The task was to identify which of 16 crystals that contain oxygen has a shear modulus of 33.14 GPa within 3.00 GPa. The shear modulus was computed successively for individual candidates with SevenNet-l3i5 in SevenNet. Values of the formation energy from earlier calculations are collected for all candidates in the following table.

```
candidate      structure  formation energy (eV/atom)
La2MgSiO6         P4/mmm                     -3.0143
Na4InBH8Cl2O8      P-4m2                     -1.4614
La2MgGeO6         P4/mmm                     -2.7348
LaLuZr2O7           Imma                     -3.4252
YCd4AsO4          P4/mmm                     -1.2642
LaScNb2O8             C2                     -2.9908
HfZn2SiO6             R3                     -2.3121
Zn6AlGa3O12           Pm                     -1.7040
HfSi2GeO8             P2                     -2.4410
YScTi2O7              C2                     -3.3136
La2LuAlO6            R-3                     -3.3907
LiHf2BiO6             R3                     -2.6999
ScInO3                Cm                     -2.4760
ZnCuO2          I4_1/amd                     -0.8395
Zr3Hf3Ti2O16          C2                     -3.3087
HgBiO2          P6_3/mmc                     -0.6325
```

Earlier results for crystals that contain oxygen show that those with a higher formation energy mostly have a lower shear modulus. This trend was used to guide the choice among the candidates.

We began with Zr3Hf3Ti2O16, for which the shear modulus is 49.68 GPa.

The value lies above the target. The next candidate, La2MgGeO6, has a higher formation energy of -2.7348 eV/atom and gives 90.97 GPa.

The outcome for La2MgGeO6 does not follow the rule of thumb, suggesting that the formation energy accounts for only part of the variation. As the result exceeds the target, we turned to a crystal with a higher formation energy, namely HgBiO2 (-0.6325 eV/atom), which yields 18.12 GPa.

A straight line through the two most recent results meets the target at a formation energy near -1.0659 eV/atom. The nearest remaining candidate, YCd4AsO4 with -1.2642 eV/atom, gives 28.71 GPa.

Fitting a straight line to the last two points, the target corresponds to a formation energy near -1.5285 eV/atom. Na4InBH8Cl2O8, at -1.4614 eV/atom, is the nearest candidate left and yields 16.15 GPa.

The result for Na4InBH8Cl2O8 runs counter to the rule of thumb, and the formation energy therefore cannot be the only consideration. With the value below the target, the search moved to HfZn2SiO6, a crystal with a lower formation energy (-2.3121 eV/atom), which gives 31.60 GPa.

This agrees with the target of 33.14 GPa within the tolerance, so this crystal is the one sought, identified after six runs.